At which share of Ge replaced by Sn does the bulk modulus of Mg2Ge (antifluorite) come to 45.76 GPa, to within 0.50 GPa? Calculations with PBEsol in VASP 6.6.1 are used to answer this. Calculations are available only at the following settings: 0, 25, 50, 75 and 100 %.

The initial setting is 0 %, and the corresponding result is 53.46 GPa.

At the extreme setting used first, the value was too high. This leaves only the settings on one side to be tried. The run at 50 % gives 47.82 GPa.

A straight line through the last two runs reaches the target at about 68 %. The nearest available setting is 75 %, which gives 45.55 GPa.

With this result inside the tolerance, the search is complete after three runs.